Which of 8 crystals that contain sodium reaches a maximum zone-centre phonon frequency without LO shift of 370 cm⁻¹, within 20 cm⁻¹? We answer by computing candidates in turn with PBEsol in the unnamed plane-wave code. For guidance, the known mean atomic mass of each candidate appears below.

| candidate | structure | mean atomic mass (u) |
|---|---|---|
| NaAlTe2 | I-42d | 76.29 |
| RbNaBi2F8 | P2/m | 56.53 |
| NaLiAl2O4 | C2/m | 18.49 |
| NaGa2AgTe4 | I-4 | 97.59 |
| KNaTa2O6 | P4/mmm | 52.00 |
| NaAgSe | P4/nmm | 69.94 |
| NaMgAlSe3 | C2/c | 51.87 |
| NaLiCu2S2 | Immm | 36.86 |

Among crystals that contain sodium, those with a higher mean atomic mass mostly have a lower maximum zone-centre phonon frequency without LO shift, according to earlier results. The search uses this trend.

We start with NaAgSe, which gives 169 cm⁻¹. Since the value is below the target, we try NaMgAlSe3, with a lower mean atomic mass of 51.87 u. This gives 438 cm⁻¹. A straight line through the last two results puts the target at a mean atomic mass of about 56.44 u. Among the remaining candidates, RbNaBi2F8 comes nearest, at 56.53 u. It gives 430 cm⁻¹. The search ends without a match. The results so far and the search rule place the wanted crystal at a mean atomic mass between 56.53 u and 69.94 u. No untried candidate has a mean atomic mass in that range. The closest result was that of RbNaBi2F8, at 430 cm⁻¹.